Among 15 crystals that contain bismuth, one with a formation energy of -0.468 eV/atom is wanted. Results within 0.080 eV/atom count as a match. The formation energy comes from PBE+U calculations in VASP, done for one candidate after another.

The mean atomic mass does not need to be calculated. The table lists it for every candidate.

<table>
<tr><th>candidate</th><th>mean atomic mass (u)</th></tr>
<tr><td>Y2NiBiO7 (Imma)</td><td>50.68</td></tr>
<tr><td>GdGaBi2 (I-42d)</td><td>161.23</td></tr>
<tr><td>Eu3ZrBi3Sb2 (P6_3/mcm)</td><td>157.51</td></tr>
<tr><td>Eu5Ge2Bi2 (Cmce)</td><td>147.00</td></tr>
<tr><td>Co3BiF12 (Im-3m)</td><td>38.36</td></tr>
<tr><td>Ni2Bi3O7 (Cmc2_1)</td><td>71.36</td></tr>
<tr><td>Mn2Rh2Bi2O9 (Pbam)</td><td>58.51</td></tr>
<tr><td>Mn2Bi2O7 (C2/m)</td><td>58.17</td></tr>
<tr><td>NiBiO2F2 (C2/c)</td><td>56.28</td></tr>
<tr><td>EuPd4Bi12 (Im-3)</td><td>181.49</td></tr>
<tr><td>ScMn2BiO6 (R3)</td><td>45.98</td></tr>
<tr><td>MnCrBi2O6 (C2/c)</td><td>62.09</td></tr>
<tr><td>MnCoBi2O6 (C2/c)</td><td>62.78</td></tr>
<tr><td>Sr2CrBiO5 (Ima2)</td><td>57.36</td></tr>
<tr><td>NaNi2BiF8 (I422)</td><td>41.78</td></tr>
</table>

Earlier results for crystals that contain bismuth show a trend. Those with a higher mean atomic mass mostly have a higher formation energy. We use this to guide the choice. The first candidate is Y2NiBiO7. Its formation energy comes out as -2.474 eV/atom. The result falls short of the target. The next crystal needs a higher mean atomic mass. GdGaBi2 fits this with 161.23 u. Its result is -0.443 eV/atom. The result lies within the tolerance. This crystal is the answer, found after two runs.